## Adjusting pressure to reach a specified lattice parameter a in In2AsP (P-4m2)

For In2AsP (P-4m2), the pressure is varied until the lattice parameter a comes to 4.2589 Å, within 0.0020 Å. The calculations use GFN1-xTB in tblite. Runs are possible at 0, 0.5, 1 and 2 GPa only.

The search begins at 1 GPa, which gives 4.2356 Å. The current value is too low. Since pressure usually shortens the lattice parameters, the next run uses 0.5 GPa, which gives 4.2468 Å. A linear estimate from the last two runs puts the target near -0.04 GPa. The next run is at 0 GPa, the closest setting available, and gives 4.2583 Å. This matches the target within tolerance. Three runs in total.